This section shows how the biaxial strain in the (0001) plane needed for a mean nearest-neighbour distance of 1.9693 Å in ZnO (wurtzite) can be found by calculation. We accept a deviation of 0.0005 Å and use PBEsol in Quantum ESPRESSO. The calculations can be carried out only at the following settings: -1.5, -1, -0.5 and 0 %.

A first calculation is made at -1.5 %. The result is 1.9604 Å.

Our result is too low, and we use what is known to decide the next step. As stretching a crystal usually moves its atoms apart, the appropriate setting is -0.5 %. With it we obtain 1.9663 Å.

Assuming a straight line through the two most recent points, we expect the target at about +0.01 %. The run at 0 %, the nearest available setting, gives 1.9695 Å.

With this result the target is met within the tolerance. In total the search required three runs.

For reference, every run from the preceding steps is collected in the following table, in the order of execution.

```
strain (%)  mean nearest-neighbour distance (Å)
-1.5                                     1.9604
-0.5                                     1.9663
0                                        1.9695
```